For Sb4Te5Se (Cm), the pressure is sought at which the change in volume per atom equals -7.5 %, within 0.4 %. Calculations with r2SCAN+D3(BJ), carried out in VASP, provide the answer. Calculations can be performed only at the following settings: 1, 2, 3 and 4 GPa.

At 1 GPa, the starting point, the result is -4.5 %. The search began at a setting at the edge of the range, where the value proved too high. This leaves settings on a single side, of which 3 GPa comes next. Its result is -9.9 %. A straight line through the last two runs reaches the target at about 2.1 GPa. The nearest available setting is 2 GPa, which gives -7.5 %. The deviation from the target is within the tolerance, and the search ends here.